# Finding the strain along [110] under uniaxial stress that gives Sr3SnO (Pm-3m) a chosen density

Runs with PET-MAD-S 1.6 in UPET are used to find the strain along [110] under uniaxial stress that brings the density of Sr3SnO (Pm-3m) to 4.88 g/cm³, within 0.01 g/cm³. Calculations are available only at -3, -2, -1 and 0 %.

A first run at 0 % yields 4.82 g/cm³. The value so far is too low. Since stretching a crystal usually lowers its density, the next setting is −1 %, which gives 4.85 g/cm³. A straight line through the last two runs reaches the target at about −2.0 %. The nearest available setting, −2 %, gives 4.88 g/cm³. That is close enough to 4.88 g/cm³. The search needed three runs in all.